The question considered here is at which biaxial strain in its plane the work function of Ti3SnSe8 (single layer) reaches 5.413 eV, to within 0.009 eV. It is answered by calculations with PBEsol in Quantum ESPRESSO. Only the settings -2, -1, 0, +1 and +2 % are accessible to calculation.

The first run, at 0 %, gives 5.279 eV. The result lies below the target. To establish which way to move, a second run is made at +1 %, yielding 5.335 eV. Drawing a straight line through the two most recent results, one expects the target at roughly +2.4 %. At +2 %, the nearest setting to this, the value is 5.416 eV. The deviation from the target is within the tolerance, and the search ends here.

The table below records each run in the sequence in which it was performed.

```
strain (%)	work function (eV)
0	5.279
1	5.335
2	5.416
```